Which of 8 crystals of space group Fm-3m that contain boron has a net spin moment per atom outside the frozen 4f shells of 0.84 μB, within 0.04 μB? Runs with PBE in VASP test one candidate at a time. Table: volume per atom for each candidate, from earlier calculations.

| candidate | volume per atom (Å³) |
|---|---|
| Er2Fe8Co13B6 | 10.6 |
| Tm2Mn21B6 | 10.8 |
| Sm2Co12Ni9B6 | 10.6 |
| Er2Ni21B6 | 10.4 |
| Tb2Co21B6 | 10.5 |
| Dy2Ni21B6 | 10.4 |
| Sm2Fe8Co13B6 | 10.8 |
| Tm2Ni21B6 | 10.3 |

Earlier data on crystals of space group Fm-3m that contain boron: volume per atom and net spin moment per atom outside the frozen 4f shells mostly rise together. So a larger volume per atom points to a larger net spin moment per atom outside the frozen 4f shells. This guides the selection.

1. First candidate: Dy2Ni21B6. Its net spin moment per atom outside the frozen 4f shells comes out at 0.00 μB.
2. Below the target. Next candidate: Tm2Mn21B6, with a larger volume per atom of 10.8 Å³. Result: 0.86 μB.

This crystal meets the target. The search is complete.